For GaIn2As2P (Immm), we search for the pressure that brings the density to 6.606 g/cm³ within 0.020 g/cm³. Each run is a PBEsol calculation in VASP 6.6.1. Keep in mind that calculations can be run only at 0, 1, 2 and 4 GPa, so the answer has to be one of these settings.

At 4 GPa, the first calculation gives 6.746 g/cm³. The result so far is too high, and pressure raises the density. On that basis the search continues with 2 GPa, which returns 6.600 g/cm³. That is close enough to the target of 6.606 g/cm³, and the search stops after two runs. If we interpolate between the runs, the setting for exactly 6.606 g/cm³ comes out at about 2.08 GPa.